### Screening crystals that contain phosphorus for a target transverse speed of sound

The transverse speed of sound is to be calculated, candidate by candidate, for 12 crystals that contain phosphorus until one matches 5.0 km/s within 0.1 km/s. All runs use r2SCAN in VASP.

Earlier calculations give the volume per atom of each candidate:

```
candidate,volume per atom (Å³)
In4Sb3P (Pmm2),32.7
AlIn3SbP3 (Amm2),26.5
AlIn2P3 (P3m1),23.9
B3SbAsP (Cm),14.3
AlInP2 (P3m1),23.0
W3P2N (R32),13.1
In2SbP (P-4m2),30.2
In4SbAsP2 (Pmm2),28.6
InCdPS (R3m),25.6
Al4P3N (P-43m),17.4
Ag6AsPSe8 (Pm),24.8
GaIn2AsP2 (Cm),24.7
```

For crystals that contain phosphorus, a lower transverse speed of sound has mostly been found together with a larger volume per atom, and the selection relies on this.

The first candidate is Ag6AsPSe8, with a transverse speed of sound of 1.4 km/s.

Too low: the next candidate needs a smaller volume per atom. B3SbAsP, at 14.3 Å³, yields 5.0 km/s.

This crystal meets the target of 5.0 km/s within the tolerance, so the search stops here.